# Selection of a crystal by density from crystals of space group I4mm that contain oxygen

Among 14 crystals of space group I4mm that contain oxygen, the search looks for a density of 6.536 g/cm³, allowing 0.100 g/cm³. Each candidate is calculated separately with PBEsol in Quantum ESPRESSO 7.5. For each candidate, the mean atomic mass is known in advance. The table lists it.

```json
[
  {"candidate": "BaLaScO4", "mean atomic mass (u)": 55.03},
  {"candidate": "ZrHfN2O", "mean atomic mass (u)": 62.75},
  {"candidate": "W3MoO12", "mean atomic mass (u)": 52.47},
  {"candidate": "SnPbSO2", "mean atomic mass (u)": 77.99},
  {"candidate": "Ba2Zr3NbPb2O12", "mean atomic mass (u)": 62.38},
  {"candidate": "TaSbO5", "mean atomic mass (u)": 54.67},
  {"candidate": "Sr3HfSnO7", "mean atomic mass (u)": 56.00},
  {"candidate": "LaMgScO4", "mean atomic mass (u)": 38.88},
  {"candidate": "ScBiSeO2", "mean atomic mass (u)": 72.98},
  {"candidate": "TiWO5", "mean atomic mass (u)": 44.53},
  {"candidate": "BaSrRuO4", "mean atomic mass (u)": 55.72},
  {"candidate": "AlInO2", "mean atomic mass (u)": 43.45},
  {"candidate": "ZrTiPb2O6", "mean atomic mass (u)": 64.95},
  {"candidate": "HfCuPbO4", "mean atomic mass (u)": 73.32}
]
```

For crystals of space group I4mm that contain oxygen, earlier results link a higher mean atomic mass to a higher density in most cases. Candidates are chosen with this in mind. The search starts with W3MoO12, which gives 6.293 g/cm³. Below target, so the next candidate is TaSbO5, with a higher mean atomic mass of 54.67 u. It gives 4.895 g/cm³. The result for TaSbO5 runs against the expected trend. The mean atomic mass does not fully determine the outcome. Further candidates follow. Since the value is below the target, the search moves to a higher mean atomic mass. ZrTiPb2O6, at 64.95 u, yields 8.119 g/cm³. Fitting a straight line to the last two points places the target near a mean atomic mass of 59.90 u. Ba2Zr3NbPb2O12, with 62.38 u, is nearest among those left and yields 7.310 g/cm³. Too high. A crystal with a lower mean atomic mass is chosen, Sr3HfSnO7 (56.00 u), and gives 6.478 g/cm³. The crystal meets the criterion, so no further candidate is needed. Total: five runs.